Using VASP with rev-vdW-DF2, we search for the biaxial strain in the (001) plane at which the mean nearest-neighbour distance of WMoO6 (Pm) comes to 1.7837 Å within 0.0004 Å. The choice is restricted to the settings -2, -1, 0, +1 and +2 %, since runs are possible at these values only.

Our first run is at 0 % and gives 1.7876 Å. It is well established that stretching a crystal usually moves its atoms apart. With the current value too high, the sensible next choice is −1 %, and it yields 1.7857 Å. A linear estimate through the two most recent results points to about −2.1 %. At −2 %, the nearest setting available, we get 1.7838 Å. That is within the tolerance, so the search stops here.